The mean nearest-neighbour distance of Sn2Se3S (P3m1) as a function of pressure

For Sn2Se3S (P3m1), we search for the pressure that gives a mean nearest-neighbour distance of 2.649 Å within 0.002 Å. The runs use PBE+D3(BJ) in VASP 6.6.1. Calculations are available only at 0, 1.5, 3, 4.5 and 6 GPa.

The search begins at 0 GPa, with a result of 2.687 Å. So far the value is too high. The next setting is 1.5 GPa, chosen because pressure usually brings the atoms closer together. It gives 2.676 Å. A straight line through the last two runs reaches the target at about 5.2 GPa. The nearest available setting is 4.5 GPa. It gives 2.657 Å. The last two runs suggest, by a straight line, about 5.8 GPa. The closest setting we can use is 6 GPa. It yields 2.648 Å. The result lies within the tolerance. The search ends after four runs.